Search for a given formation energy among crystals that contain copper

This entry seeks, among 14 crystals that contain copper, one with a formation energy of 0.362 eV/atom, within 0.070 eV/atom. The formation energy is calculated for one candidate at a time with PBE in VASP 6.6.1. From earlier calculations, the mean nearest-neighbour distance of every candidate is already known:

```
candidate          mean nearest-neighbour distance (Å)
Al4NiCu (P4/mmm)                                2.4748
Mg3Cu3P4 (P-43m)                                2.4275
LaCu2Sn2 (P4/nmm)                               2.7722
Sr4CuAgO8 (C2/m)                                2.1211
Ca2Cu3O5 (Immm)                                 2.0538
Fe3Cu3Sn2 (P-6m2)                               2.5811
TiCu (C2/m)                                     2.5272
CuW (P4/mmm)                                    2.6430
InCuH2O2 (P-4m2)                                1.4667
CoCu (P-3m1)                                    2.4669
CaCu5 (F-43m)                                   2.6407
CoCu7 (Pmmm)                                    2.5307
Mg5CuO6 (P2/m)                                  2.0700
CuAg2Br2Cl (P3m1)                               2.7663
```

For crystals that contain copper, earlier results show that the formation energy is mostly higher where the mean nearest-neighbour distance is larger. This rule guides which candidate comes next.

A first calculation, for TiCu, yields 0.041 eV/atom.

Since the result falls short of the target, CuW follows, its mean nearest-neighbour distance being larger at 2.6430 Å. The result is 0.371 eV/atom.

This crystal matches the target of 0.362 eV/atom and is the one that was looked for. The search ends after two runs.